GeO2 (rutile): the biaxial strain in the (001) plane required for a prescribed in-plane stress

For GeO2 (rutile), we searched for the biaxial strain in the (001) plane yielding an in-plane stress of -3.3 GPa within 0.3 GPa, with each run calculated at the AM05 level in SIESTA. Runs can be carried out only at -1, -0.5, +0.5 and +1 %, with no intermediate settings.

The first run, at -0.5 %, gives -1.6 GPa. With the current value too high, the choice of the next setting follows from the fact that more stretching needs more tensile stress. Accordingly, -1 % is calculated next and yields -3.4 GPa. With this result inside the tolerance, the search stops, having taken two runs in total.